Here we have 13 crystals that contain phosphorus, and we want the one whose effective electron mass is 0.79 mₑ, give or take 0.02 mₑ. The effective electron mass of each candidate gets calculated with HSE06 in the unnamed code, one after the other. From earlier calculations we already know the minimum direct gap of each candidate:

```
candidate         minimum direct gap (eV)
PNO (I2_12_12_1)                    7.211
MgP2O6 (C2/m)                       7.355
Cd2Ge2AsP3 (C2)                     1.355
AlGa4P4N (R3m)                      0.918
AlGa3Sb3P (Pmm2)                    0.852
ZnSnAsP (R3m)                       0.553
IrGeP (Pmn2_1)                      1.098
Zn2SiSnP4 (I-4)                     2.203
MgSnAsP (R3m)                       0.439
Al6SbAs4P (P3m1)                    1.288
Al5Ga3As4P4 (Cm)                    1.089
Al5Sb3P2 (R3m)                      1.038
Na3P (ReO3 type)                    1.110
```

So for crystals that contain phosphorus, earlier results say the minimum direct gap and the effective electron mass mostly rise together. A larger minimum direct gap tends to mean a larger effective electron mass, and we pick on that basis. The first candidate is Na3P, and it gives 0.24 mₑ. This undershoots. The search turns to PNO, whose minimum direct gap is larger at 7.211 eV. The result is 0.78 mₑ. So this is the crystal we were looking for.